# Tuning the minimum direct gap of GaIn2As2P (P3m1) by strain along [0001] under uniaxial stress

The strain along [0001] under uniaxial stress is sought at which GaIn2As2P (P3m1) has a minimum direct gap of 0.44 eV, with a tolerance of 0.02 eV. Calculations with HSEsol in VASP 6.6.1 decide the question. The geometries were taken from a prior relaxation with PBEsol. Runs can be performed at 0, +1, +2 and +3 %, and at no other setting.

Starting at 0 %, the result is 0.62 eV. With +2 %, the next run gives 0.49 eV. This setting was chosen because the first run, made at the outermost available setting, gave a value above the target, which leaves settings on one side only. Assuming a straight line through the last two results, the target lies near +2.8 %. The run is made at the closest available setting, +3 %, and gives 0.41 eV. The target 0.44 eV is bracketed by the results for the adjacent settings +2 % and +3 %, and neither result is within the tolerance. Of the two, +3 % comes closer, at 0.41 eV. Interpolating linearly, the target would be reached near +2.6 %.